### Biaxial strain in the (10-10) plane required for a target strain normal to the plane in SrRu2O6 (P-31m)

The aim is to find the biaxial strain in the (10-10) plane at which the strain normal to the plane of SrRu2O6 (P-31m) reaches -1.44 %, within 0.10 %. This is determined from r2SCAN calculations in VASP. Results can be obtained for -1.6, -0.8, +0.8 and +1.6 %, and for no setting in between or beyond.

At -1.6 %, the first calculation gives 1.49 %.

So far the result is too high. It is known that a crystal that is stretched in a plane usually gets thinner across it. This points to -0.8 % as the next setting, and it gives 0.76 %.

The last two runs define a straight line that meets the target at about +1.61 %. Running at the nearest available setting, +1.6 %, gives -1.47 %.

With this result the target of -1.44 % is met within the tolerance, after three runs in total.